**Which of the crystals of space group P-6 that contain nitrogen has the wanted elastic constant C12**

We seek, among 8 crystals of space group P-6 that contain nitrogen, a crystal with an elastic constant C12 of 134 GPa. A deviation of 2 GPa is accepted. Each candidate is calculated separately with PBE, using the unnamed code.

The table below gives the formation energy of each candidate, taken from earlier calculations.

| candidate | formation energy (eV/atom) |
|---|---|
| Zr3Si3N8 | -1.0542 |
| Hf3Si3N8 | -1.0956 |
| Hf3Sn3N8 | -0.5397 |
| Ti3Si3N8 | -1.1015 |
| Ti3Sn3N8 | -0.4572 |
| Ge3Sn3N8 | 0.2200 |
| Zr3Sn3N8 | -0.5069 |
| Si3Ge3N8 | -0.5197 |

We draw on earlier results for crystals of space group P-6 that contain nitrogen. In these, a higher formation energy usually comes with a lower elastic constant C12. The search is guided accordingly. The first candidate is Hf3Si3N8. Its elastic constant C12 comes out as 151 GPa. This is too high. The next candidate should have a higher formation energy. We take Zr3Si3N8, with a formation energy of -1.0542 eV/atom. It gives 135 GPa. This crystal meets the requirement, and the search ends.